The aim is to identify which of 12 crystals of 5 elements has a minimum direct gap of 3.5 eV, within 0.2 eV. The minimum direct gap is calculated for one candidate at a time, using HSE06 in VASP. The atomic positions and cell parameters were fixed at the result of a preceding relaxation with r2SCAN. The following table lists the candidates and their known mean atomic mass.

| candidate | structure | mean atomic mass (u) |
|---|---|---|
| Al4Cu2AsPSe4 | C222 | 54.7 |
| Zn4Hg2Te4SeS | C2 | 107.0 |
| LuNbSiGeO8 | I-4m2 | 41.4 |
| MgZnGa2In2O8 | Pm | 41.9 |
| Sr2Cu2SeSF2 | P4mm | 56.4 |
| ZrHfTiSiO8 | P2 | 39.5 |
| HfCuAgHgS4 | I-4 | 84.8 |
| GaAgHg2Se3S | Cm | 106.0 |
| KBaTiNbO6 | F-43m | 41.3 |
| KBe2BO3F2 | R32 | 17.1 |
| CuAgHgSnTe4 | I-4 | 125.1 |
| LaTiAlPbO6 | P4_2/mmc | 51.7 |

For crystals of 5 elements, previous results indicate that the minimum direct gap is mostly smaller where the mean atomic mass is higher. The next candidate is chosen on this basis.

1. The first candidate is Sr2Cu2SeSF2, whose minimum direct gap comes out as 2.7 eV.
2. Being below the target, this result points to a crystal with a lower mean atomic mass. MgZnGa2In2O8, whose mean atomic mass is 41.9 u, gives 3.4 eV.

With 3.4 eV, MgZnGa2In2O8 satisfies the target, and no further candidates need to be calculated.